On the choice of share of Cu replaced by Ag that gives CuRu (R-3m) a desired mean nearest-neighbour distance

For CuRu (R-3m), the aim is to find the share of Cu replaced by Ag at which the mean nearest-neighbour distance comes to 2.67 Å within 0.01 Å. Calculations with PBE, carried out in CP2K 2026.2, settle the matter. At our disposal are runs at the settings 0, 25, 50, 75 and 100 % and at no others, and it is within this set that the answer has to be found.

The first run, at 75 %, gives 2.72 Å. Being too high, this calls for a change of setting, but its direction cannot be told from one run. A second run at 25 % gives 2.67 Å. With 2.67 Å at 25 %, the target of 2.67 Å is met, and the search ends after two runs.